## A beginner's guide to choosing among crystals of space group C2 that contain germanium by mean nearest-neighbour distance

We want to find, among 14 crystals of space group C2 that contain germanium, a crystal with a mean nearest-neighbour distance of 2.601 Å, allowing 0.030 Å either way. The mean nearest-neighbour distance is calculated for one candidate after another with PBEsol in GPAW. Each candidate's mean atomic mass is known in advance and appears in the table.

\begin{tabular}{lr}
\hline
candidate & mean atomic mass (u) \\
\hline
Si3GeC2 & 30.2 \\
Si3GeSnC3 & 39.0 \\
Si3Ge5Sn2 & 68.5 \\
SiGeSn2O8 & 38.8 \\
Si6GeSn4C & 60.7 \\
W2MoSi4Ge2 & 80.1 \\
TiTa2Si3Ge3 & 79.1 \\
GeSnTe2S2 & 85.1 \\
Si2GePbO8 & 38.7 \\
TiVSi2Ge2 & 50.0 \\
Cd2Ge2Bi2AsP & 111.7 \\
ScInGe2O7 & 37.9 \\
SiGe3Sn2N8 & 42.5 \\
Cd2Cu2Ag2GeSnSe8 & 86.9 \\
\hline
\end{tabular}

Earlier results for crystals of space group C2 that contain germanium show that those with a higher mean atomic mass mostly have a larger mean nearest-neighbour distance. We can use this to guide our choice.

1. Our first calculation is for Si3GeC2, with a result of 1.986 Å.
2. Since the value falls short, we look for a higher mean atomic mass. TiTa2Si3Ge3 has 79.1 u, and its result is 2.604 Å.

This is within the tolerance of the target, so this crystal is the one we were looking for.